### The mean nearest-neighbour distance of FeCo (C2/m) as a function of strain along [010] under uniaxial stress

Goal: a mean nearest-neighbour distance of 2.437 Å for FeCo (C2/m), within 0.001 Å, by choice of strain along [010] under uniaxial stress. The runs are done with PBE in VASP. The choice of settings is limited to 0, +1.5, +3 and +4.5 %.

At 0 %, the first calculation yields 2.445 Å.

The first result, taken at an end of the range, was too high. This leaves only one direction open. Running with +3 % gives 2.437 Å. The result lies within the tolerance, and the target of 2.437 Å is met after two runs.